# Searching films that contain silicon for a target ionisation energy

The task is to find, among 13 films that contain silicon, a crystal whose ionisation energy is 7.0 eV within 0.2 eV. Calculations with PBE0@PBE in GPAW treat one candidate after another. All structures were taken after a relaxation with PBEsol.

The candidates and their band gaps, as found in earlier calculations, are these:

| candidate | crystal structure | film | band gap (eV) |
|---|---|---|---|
| SiGeN2O(010) | Cc | 8.5 Å | 4.53 |
| Ca4SiGe(101) | P4/mmm | 12.3 Å | 1.85 |
| Si2Ge2PN3O2(100) | – | 10 Å, P at the surface | 3.73 |
| SiTe2(110) | I-42d | 6.7 Å | 2.26 |
| SnSiO4(010) | Cmmm | 12.9 Å | 4.01 |
| In2Si2O7(110) | C2/m | 15.6 Å | 4.91 |
| HfSiO4(110) | F-43m | 5.8 Å | 3.48 |
| SiGe(010) | Ama2 | 22.2 Å, H-capped | 1.89 |
| Si2Ge(010) | C2/m | 7.8 Å, H-capped | 2.54 |
| Si3N4(0001) | P6_3/m | 7.3 Å | 4.08 |
| Si5Ge(010) | Imm2 | 11.6 Å, H-capped | 2.19 |
| Si3H(111) | – | 9 Å, H-capped, H at the surface | 2.35 |
| Si3Br(111) | – | 9 Å, H-capped, Br at the surface | 2.16 |

The choice of candidate follows a pattern seen earlier for films that contain silicon. Where the band gap is larger, the ionisation energy is mostly higher as well.

First comes SiGe(010), whose ionisation energy is 5.2 eV. This is too low, so a crystal with a larger band gap is next: HfSiO4(110), with 3.48 eV. It gives 7.1 eV. Its value matches the target of 7.0 eV within the tolerance, so this is the crystal the search looked for.